At which pressure would the Fermi velocity of NbMoN2 (P-3m1) come to 6.40 ×10⁵ m/s, within 0.01 ×10⁵ m/s? We answered this with PBEsol runs in VASP. The search was limited to the settings for which runs were possible, namely 0, 5, 10 and 15 GPa.

The first run, at 5 GPa, gave 6.24 ×10⁵ m/s. The value was below the target, and the direction was not yet known, so we tried 10 GPa next. This gave 6.32 ×10⁵ m/s. Following a straight line through the previous two runs to about 15.0 GPa, we ran at the nearest setting, 15 GPa, and obtained 6.40 ×10⁵ m/s. That result lay close enough to the target of 6.40 ×10⁵ m/s, so no further runs were made.

The table below lists all runs described above, in the order in which they were made.

```
pressure (GPa),mean Fermi velocity (×10⁵ m/s)
5,6.24
10,6.32
15,6.40
```